## ScPO4 (I4_1/amd): the biaxial strain in the (001) plane required for a specified minimum direct gap

We searched for the biaxial strain in the (001) plane that brought the minimum direct gap of ScPO4 (I4_1/amd) to 4.91 eV, within 0.01 eV, using PBEsol calculations performed with VASP. The grid of settings comprised -1, -0.5, 0, +0.5 and +1 % only.

A first calculation was made at 0 % and gave 4.95 eV. As the first result lay above the target and its dependence on the setting was not yet known, the next run was made at -1 %. This gave 5.05 eV. The straight line through the previous two runs crossed the target at about +0.40 %. At +0.5 %, the setting nearest to this, the value was 4.90 eV. With this result inside the tolerance, the search ended.